## The share of V replaced by Nb at which V (bcc) reaches a given density of states near the Fermi level

This part of the data set asks at which share of V replaced by Nb the density of states near the Fermi level of V (bcc) reaches 1.32 states/eV per atom, within 0.01 states/eV per atom. The answer comes from calculations with PBE in CP2K. Before these calculations, all structures were relaxed with a different method, PBEsol. The data set contains runs for 0, 25, 50, 75 and 100 %, and for no other settings.

A first run is made at 50 %. It gives 1.53 states/eV per atom. Since the value is too high and the direction is not yet known, a second run is made at 0 %. The result is 1.57 states/eV per atom. Since the result moved away from the target, a run is made at 75 % instead. It gives 1.41 states/eV per atom. The direction was right, but the step was too short. The next run, at 100 %, gives 1.32 states/eV per atom. That lies close enough to the target of 1.32 states/eV per atom, so no further runs are needed.